The question addressed was which of 11 crystals that contain selenium would have a density of 5.02 g/cm³ with a tolerance of 0.10 g/cm³. Calculations with LDA in GPAW 26.7.0 were performed on one candidate at a time. The following table gives the mean atomic mass of each candidate, which was known before the search began.

\begin{tabular}{lr}
\hline
candidate & mean atomic mass (u) \\
\hline
Cd2Hg2Te2SeS (Pmm2) & 124 \\
ZnHg2SeS2 (I-4m2) & 102 \\
Cd4Se3S (Cm) & 90 \\
SiSe2 (CdI2 type) & 62 \\
GaSe (I4/mmm) & 74 \\
Zn4TeSeS2 (P3m1) & 67 \\
Ag2Bi2Se3S (Imm2) & 113 \\
PtBiSe (P2\_13) & 161 \\
ScSe (rock salt) & 62 \\
Na3BiSe4 (I-43m) & 74 \\
Mo2Te2SeS (P3m1) & 93 \\
\hline
\end{tabular}

The choice of candidates was guided by earlier results for crystals that contain selenium, in which the density was mostly higher where the mean atomic mass was higher.

The search began with PtBiSe, which gave a density of 12.27 g/cm³. To lower the result, a candidate with a lower mean atomic mass was selected, namely SiSe2 (62 u). It gave 5.01 g/cm³. This crystal matched the target of 5.02 g/cm³, and the search ended after two runs.